Target: a density of 4.041 g/cm³ for Al2InAs2P (I-4m2), to within 0.004 g/cm³, by varying the biaxial strain in the (001) plane. Calculations were done with PBEsol in VASP. The settings open to us are limited to -0.75, 0, +0.75 and +1.5 %.

At -0.75 % the result is 4.122 g/cm³. Stretching a crystal usually lowers its density, as is well established. With the value too high, the search moves to 0 % and obtains 4.093 g/cm³. A straight line through the last two runs reaches the target at about +1.34 %. The nearest available setting is +1.5 %, which gives 4.041 g/cm³. Close enough to 4.041 g/cm³, so the search is complete.